For SnO2 (rutile), we ask which pressure gives a minimum direct gap of 1.56 eV, with a tolerance of 0.03 eV, and answer it with PBE runs in FLEUR MaX-R8.1. Before the calculations, the structures were relaxed using PBEsol. Runs can be performed at 0, 4, 8 and 12 GPa, but not at any intermediate setting.

Our first run is at 4 GPa and gives 1.16 eV.
Too low so far. To see which way to move, we add a run at 12 GPa, giving 1.55 eV.
That result meets the target of 1.56 eV within the tolerance, and we stop after two runs.